The aim was to find the pressure that brings the volume per atom of WO3 (P6/mmm) to 15.430 Å³, within 0.030 Å³. I calculated it with MACE-MPA-0 in MACE 0.3.16. I can only run the calculation at the following settings: 0, 1.5, 3 and 6 GPa.

The first run, at 0 GPa, gives 15.697 Å³.

The current value is too high. From physics, pressure lowers the volume per atom. The next setting is therefore 1.5 GPa, and there the value is 15.554 Å³.

A straight line through the two latest runs points to about 2.8 GPa. The nearest available setting is 3 GPa, where I obtained 15.416 Å³.

The result meets the target of 15.430 Å³ within the tolerance, so the search ends after three runs.